This entry determines, by WC calculations in GPAW, the biaxial strain in the (001) plane at which PbO2 (rutile) attains a volume per atom of 14.438 Å³ within 0.030 Å³. Calculations can be done at 0, +1, +2 and +3 % and at no other settings.

Beginning with 0 %, I get 14.110 Å³. Because stretching a crystal usually gives it more volume, a value that is too low tells me which side to search. I choose +1 % and obtain 14.273 Å³. The linear estimate through the last two points is +2.0 %. Taking the nearest available setting, +2 %, I obtain 14.446 Å³. This is within the tolerance, so I stop here.